### Searching over the strain along [001] under uniaxial stress for a wanted uniaxial stress of ScGaO3 (Pnma)

Here we search for the strain along [001] under uniaxial stress that gives ScGaO3 (Pnma) a uniaxial stress of 2.881 GPa, to within 0.400 GPa. The calculations are done with PBE, using Quantum ESPRESSO 7.5. Before we look for an answer, keep in mind that calculations can only be run at a fixed set of settings, namely -1.5, -0.75, +0.75 and +1.5 %.

To start, we run the calculation at +1.5 %. It gives 3.540 GPa. At this point the result is too high. Here a basic fact helps us: more stretching needs more tensile stress. Following it, we choose -0.75 % for the next run and obtain -1.763 GPa. Since the target is between what we found at -0.75 % and at +1.5 %, we next run at +0.75 %, which sits between these settings. The result is 1.774 GPa. Here no available setting gives the target. The neighbouring settings +0.75 % and +1.5 % give results on either side of 2.881 GPa, yet both fall outside the tolerance. The nearest result comes from +1.5 %, which gives 3.540 GPa. If we draw a straight line between the two results, it meets the target at about +1.22 %.